## Finding the right density among crystals that contain platinum

The aim here is to find, among 12 crystals that contain platinum, one with a density of 10.99 g/cm³ to within 0.30 g/cm³. Each candidate is calculated in turn using PBE in VASP 6.6.1. We already know the mean atomic mass of each candidate, collected in the table below.

```
candidate,mean atomic mass (u)
Fe7Pt (Cmmm),73.2
FePt5 (P-3m1),171.9
Al5NiPt4 (P3m1),97.4
Ti4Ni4PtSiGe2 (Pm),66.2
Pd3PtSi4 (Pm),78.3
PtPbH6 (R-3m),51.0
FeNiPt2 (R3m),126.2
PtRu4 (P-3m1),119.9
PdPtSnBi (P-6m2),157.3
Mg3Pt3SnSb (Pmm2),112.3
Zr2PdPtSiGe (Pmm2),97.4
MnFeNi5Pt (Pmmm),74.9
```

Earlier results for crystals that contain platinum show that those with a higher mean atomic mass mostly have a higher density, which helps guide the choice here. Our first calculation, for Ti4Ni4PtSiGe2, yields 7.79 g/cm³. That is too low, so we turn to a crystal with a higher mean atomic mass: Al5NiPt4, whose mean atomic mass is 97.4 u. It gives 9.52 g/cm³. A linear estimate from the last two results points to a mean atomic mass near 123.9 u. The nearest remaining candidate is FeNiPt2, at 126.2 u, which yields 15.16 g/cm³. A straight line through the last two results puts the target at a mean atomic mass of about 104.9 u. Of the remaining candidates, Mg3Pt3SnSb (112.3 u) comes closest, and it gives 10.05 g/cm³. From a linear estimate based on the last two results, the target lies at a mean atomic mass of about 114.9 u. Among those left, PtRu4 is nearest (119.9 u) and gives 14.06 g/cm³. Taken together, the results and the rule behind the search suggest that the wanted crystal has a mean atomic mass somewhere between 112.3 u and 119.9 u. Among the candidates not yet tried, there is none in that range, and so the search closes without a match. Of everything computed, Mg3Pt3SnSb's 10.05 g/cm³ came nearest.